At which biaxial strain in the (001) plane does the density of Na2CO3 (C2/m) come to 2.61 g/cm³, within 0.01 g/cm³? This is determined by calculations with PBEsol in the unnamed plane-wave code. Runs can only be made at the following settings: -1.5, 0, +1.5 and +3 %.

Starting at +3 %, the result is 2.48 g/cm³. The result so far is too low, and stretching a crystal usually lowers its density. On that basis the search continues with +1.5 %, which returns 2.53 g/cm³. A straight line through the last two runs reaches the target at about −0.9 %. The nearest available setting, −1.5 %, gives 2.60 g/cm³. The search ends here, since the result is close enough to the target. Total: three runs.